The task is to find, among 16 crystals of four elements, one with a mean nearest-neighbour distance of 2.114 Å, within 0.030 Å. Candidates are calculated one after another with MACE-MPA-0 in MACE.

The table gives the known mean atomic mass of every candidate.

```
candidate	structure	mean atomic mass (u)
NaZr2BiO6	Amm2	51
CdAu2Ru2Ge	P-6m2	130
Mg4Te2SeS	Pm	58
Li4Mn4As3P	Amm2	42
ZrHfGe2O8	P-4m2	45
Zn2CdHgSe4	P3m1	95
MgHf4Al6Au	C2/m	91
In2Ni2CuAg	Amm2	86
Gd2AlGaO6	R3	51
La2Al2GaAs	Imm2	79
Li2Mg2Pb2O5	P-3m1	51
GaCd2AgO4	Aem2	58
Sr2NbSnO6	P4/mmm	48
AlAgSnTe4	I-4	109
NiSnBi2O6	R3	69
NaLaHf2O6	Imm2	61
```

The choice is guided by earlier results for crystals of four elements, in which a higher mean atomic mass mostly goes with a larger mean nearest-neighbour distance.

Starting with GaCd2AgO4, we obtain 2.016 Å. The value is too low. NiSnBi2O6, whose mean atomic mass is higher at 69 u, comes next and gives 2.120 Å. With this result inside the tolerance, the search stops here, after two runs.